The task: find one of 11 crystals that contain tellurium whose effective hole mass is 0.175 mₑ, within 0.020 mₑ. We calculate candidates one by one with PBE in GPAW. Here is the band gap of each candidate, as known from earlier calculations.

| candidate | structure | band gap (eV) |
|---|---|---|
| Pb4AsTe2Br | P-1 | 0.32 |
| Mg3Cd3TeS5 | P31m | 1.65 |
| ZnCd3Te3Se | R3m | 0.54 |
| Mg6TeS5 | P3m1 | 1.31 |
| MgSn2Pb2Te2Se3 | Cm | 0.41 |
| MgZn2CdTe4 | P3m1 | 0.83 |
| ZnSnTe2 | P6_3mc | 0.41 |
| GaTlTeSe | P4/mbm | 0.57 |
| Y2MgTe4 | P-6m2 | 1.09 |
| TaAg3Te2S2 | Cmm2 | 1.36 |
| Mg3TeS2 | P3m1 | 1.19 |

For crystals that contain tellurium, earlier results link the two properties: when the band gap is larger, the effective hole mass is mostly larger. We choose candidates with this in mind.

First we calculate Y2MgTe4. We get 0.729 mₑ. Above the target. Next comes Pb4AsTe2Br, with a smaller band gap of 0.32 eV. It gives 0.148 mₑ. Too low. MgSn2Pb2Te2Se3 has a larger band gap, 0.41 eV. Its result is 0.142 mₑ. The result for MgSn2Pb2Te2Se3 moves away from the target. This goes against the rule of thumb. So the band gap is not all that counts. The search goes on. We need a higher value, so we move to a larger band gap. ZnCd3Te3Se has 0.54 eV and gives 0.181 mₑ. This crystal meets the target. No further calculation is needed.